The biaxial strain in the (110) plane at which the mean nearest-neighbour distance of MgGa2GeN4 (I-4) reaches 1.9382 Å, within 0.0020 Å, is determined from calculations with PBEsol in VASP. The set of settings for which runs are possible is limited to -1.5, 0, +1.5 and +3 %.

A first run at -1.5 % gives 1.9036 Å. It is known that stretching a crystal usually moves its atoms apart. With the value so far too low, 0 % was therefore calculated next, giving 1.9186 Å. The last two runs define a straight line that meets the target near +2.0 %. The closest setting that can be used is +1.5 %, which gives 1.9286 Å. Assuming a linear dependence between the last two points, the target would be reached at about +2.9 %. At +3 %, the nearest setting available, 1.9390 Å is obtained. This is within the tolerance of the target, 1.9382 Å, and the search was ended after four runs.